The target is a lattice parameter a of 3.1197 Å for SiC (wurtzite), to within 0.0009 Å. Runs with MACE-MPA-0 in MACE at different values of the share of Si replaced by Au are used to locate it. The available settings for this search are 0, 2.78, 4.17 and 6.25 %, so the answer has to be taken from these alone.

The first run, at 2.78 %, gives 3.1172 Å. That result is too low. To see which direction raises it, a second run is made at 4.17 %, giving 3.1219 Å. Since the settings 2.78 % and 4.17 % are neighbours and their results bracket the target of 3.1197 Å without either falling within the tolerance, no available setting satisfies the requirement. The closest is 4.17 %, which gives 3.1219 Å. A straight-line estimate puts the target at about 3.5 %.